## Finding among elemental crystals a crystal with a given energy of the first bright exciton

Among 8 elemental crystals, the workflow searches for one with an energy of the first bright exciton of 3.8 eV within 0.3 eV. The energy of the first bright exciton is obtained from HSE06+BSE calculations in VASP, one candidate at a time. The crystal structures used here were relaxed beforehand with HSE06+D3.

The following table gives the refractive index at 589 nm with excitons of the candidates, as obtained in earlier calculations.

```
candidate,"refractive index at 589 nm, with excitons"
He (fcc),1.145
S (P3_221),2.603
N (Immm),1.397
Kr (fcc),1.468
Kr (hcp),1.452
Ar (fcc),1.390
Ne (fcc),1.160
Kr (bcc),1.472
```

Among elemental crystals, a higher refractive index at 589 nm with excitons has mostly gone with a lower energy of the first bright exciton in earlier results. This trend guides the choice of candidates.

1. The first crystal to be calculated is Ar, and the result is 7.7 eV.
2. Since the value is too high, a candidate with a higher refractive index at 589 nm with excitons is chosen next. This is Kr (bcc), whose refractive index at 589 nm with excitons is 1.472, and its result is 6.6 eV.
3. Because the value is too high, the search turns to S, which has a higher refractive index at 589 nm with excitons (2.603). The calculation gives 3.0 eV.

With the results at hand and the rule that steered the search, a suitable crystal would have a refractive index at 589 nm with excitons somewhere between 1.472 and 2.603. Among the candidates not yet tried, none lies in that range, and the search is closed after three runs. For reference, the closest value found was 3.0 eV, obtained for S.